Among 13 crystals that contain aluminium, the aim is one with a formation energy of -0.2930 eV/atom, within 0.0400 eV/atom. Candidates are calculated one after another with LDA in CP2K 2026.2. The candidates and their known mean atomic masses are as follows.

| candidate | mean atomic mass (u) |
|---|---|
| Al3Ga2As2N3 (Cm) | 41.23 |
| Al2CuGeS5 (P3m1) | 38.94 |
| AlGa2SbP2 (Imm2) | 58.36 |
| AlGa3B2N6 (Cm) | 28.48 |
| Al2In2As3N (Amm2) | 65.30 |
| CaAl2 (cubic Laves) | 31.35 |
| AlGa3SbN3 (P3m1) | 49.99 |
| Ti2Al3C4 (P6_3/mmc) | 24.97 |
| Al4SbAs2P (P3m1) | 51.31 |
| AlGa2In2P5 (I-4m2) | 55.09 |
| ScZnAlO4 (R3m) | 28.76 |
| ScAl2InN4 (P3m1) | 33.72 |
| AlGa2Cu3S6 (C2/m) | 45.79 |

In earlier results for crystals that contain aluminium, the formation energy was mostly higher where the mean atomic mass was higher. I took this as the guide for the search.

1. I started with AlGa3SbN3. Its formation energy comes out as -0.5098 eV/atom.
2. Below the target. Al4SbAs2P has a higher mean atomic mass, 51.31 u, and gives -0.4085 eV/atom.
3. The value is too low, so a higher mean atomic mass is needed. AlGa2In2P5, at 55.09 u, gives -0.3633 eV/atom.
4. A linear estimate through the last two results puts the mean atomic mass at about 60.97 u. The nearest remaining crystal, AlGa2SbP2 at 58.36 u, gives -0.3139 eV/atom.

So this crystal is the one that was wanted, and no further candidates need to be checked.